The question: which of 10 films that contain antimony has an ionisation energy of 4.61 eV, within 0.01 eV? The ionisation energy is calculated with PBE in VASP, one candidate at a time. For each candidate, earlier calculations provide the mean nearest-neighbour distance. These values are collected below.

```
candidate           crystal structure    film  mean nearest-neighbour distance (Å)
In3SbAsN(11-20)                  P3m1   8.3 Å                                2.447
Sn2Sb2Se5(010)                     Cm   8.9 Å                                2.748
CaZn2Sb2(11-20)                 P-3m1   4.5 Å                                2.760
GaIn4Sb3As2(11-20)                R3m   9.0 Å                                2.697
GaInSbP(11-20)                   P3m1   6.4 Å                                2.524
In5Sb4As(100)                   I-4m2   7.0 Å                                2.815
Ga2SbAs(11-20)                    R3m   4.2 Å                                2.495
ZnSnSb2(110)                    I-42d   9.0 Å                                2.714
PtSb2(001)                       Pa-3  13.1 Å                                2.661
KSbS2(001)                       C2/c  11.9 Å                                2.630
```

Earlier results on films that contain antimony help here. Where the mean nearest-neighbour distance is larger, the ionisation energy is mostly lower. The next candidate is chosen on this basis.

We start with Sn2Sb2Se5(010). The result is 4.67 eV. Above the target, so we move to a larger mean nearest-neighbour distance. In5Sb4As(100) (2.815 Å) yields 4.61 eV. That crystal meets the target of 4.61 eV. The search ends after two runs.